### The strain along [010] under uniaxial stress at which Si2Ge3SnN8 (Pm) reaches the wanted density

The question was which strain along [010] under uniaxial stress brings the density of Si2Ge3SnN8 (Pm) to 4.78 g/cm³, give or take 0.01 g/cm³. I answered it with SevenNet-0 runs in SevenNet 0.13.0. We can only run it at -1.6, -0.8, 0, +0.8 and +1.6 %.

At +1.6 %, the result was 4.70 g/cm³. The value so far is too low. We know that stretching a crystal usually lowers its density. So I tried 0 % next. It gives 4.74 g/cm³. A linear estimate from the last two runs puts the target near -1.60 %. I used -1.6 %, the closest setting available. The result was 4.78 g/cm³. This lies within the tolerance of the target. The search took three runs.

This table sums up the runs above, in order.

```
strain (%)  density (g/cm³)
1.6                    4.70
0                      4.74
-1.6                   4.78
```